We sought the pressure at which the band gap of SiAsCl (Ima2) reaches 1.168 eV, within 0.010 eV, using r2SCAN+D3(BJ) calculations in GPAW. The atomic positions and cell parameters used were those obtained from a previous PBE+D3(BJ) relaxation. Runs are available at 0, 0.5, 1 and 1.5 GPa and at no other settings.

Starting at 1.5 GPa, we obtain 0.996 eV. An undershoot at the very first run, which used the outermost setting, leaves a single direction open. Moving one step in that direction, to 0.5 GPa, gives 1.170 eV. This lies within the tolerance, and the search ends here.